# Finding a target bulk modulus among crystals of three elements

Our goal is a bulk modulus of 117 GPa, within 7 GPa, among 10 crystals of three elements. We compute the bulk modulus of one candidate after another with PET-OMat-S in UPET 0.3.1.

Earlier calculations give the volume per atom of each candidate:

| candidate | volume per atom (Å³) |
|---|---|
| HfWO4 (P4/nmm) | 10.8 |
| Au4As5P (Cm) | 22.6 |
| NbCrN2 (R-3m) | 9.8 |
| CrMoO6 (P4/mmm) | 13.4 |
| InAgAu (half-Heusler) | 23.1 |
| GaAl3N4 (P-43m) | 10.9 |
| Ni5AuSn6 (R-3) | 18.4 |
| MgGeN2 (R-3m) | 9.7 |
| V2CdC2 (P4mm) | 15.1 |
| MnFe3Pt2 (P4/mmm) | 12.8 |

The choice follows a trend seen in earlier results for crystals of three elements. Those with a larger volume per atom mostly have a lower bulk modulus. For Au4As5P, our first candidate, the bulk modulus is 64 GPa. We need a higher value, so we choose V2CdC2, with a smaller volume per atom of 15.1 Å³. Its result is 90 GPa. That is too low, so we turn to a crystal with a smaller volume per atom: MnFe3Pt2, with 12.8 Å³. It gives 229 GPa. Linear estimate: a volume per atom of about 14.7 Å³. Among the remaining crystals, CrMoO6 (13.4 Å³) comes nearest, and its result is 115 GPa. That value matches the target, 117 GPa, and the search ends after four runs.